Runs with PBE in GPAW determine at which pressure the effective hole mass of LiNb2HO6 (R3) comes to 1.70 mₑ, within 0.01 mₑ. Before the calculations, each structure was relaxed with PBEsol. The available settings are limited to 0, 1.5, 3 and 6 GPa.

A first run at 0 GPa gives 1.75 mₑ.

With the value of the first run too high at the extreme setting, the search can proceed in one direction only. It continues with 1.5 GPa, giving 1.72 mₑ.

By linear estimate from the last two runs, the target lies at about 2.5 GPa. The run at 3 GPa, the nearest setting available, gives 1.70 mₑ.

This satisfies the target within tolerance, and the search ends.